Our question concerns Al6PtIr2 (Pmmm): for which biaxial strain in the (001) plane is its density equal to 8.038 g/cm³, within a tolerance of 0.010 g/cm³? We answer it by calculation, using UPET with PET-OMAD-S. The available settings are limited to -1, -0.5, 0, +0.5 and +1 %, and the answer must be sought among these.

Our starting point is +1 %, which gives 7.921 g/cm³.

The value so far is too low. We know that stretching a crystal usually lowers its density, so the next setting to try is +0.5 %. It gives 7.979 g/cm³.

Assuming a straight line through the two most recent points, we expect the target at about −0.01 %. The run at 0 %, the nearest available setting, gives 8.038 g/cm³.

With this result the target is met within the tolerance. In total the search required three runs.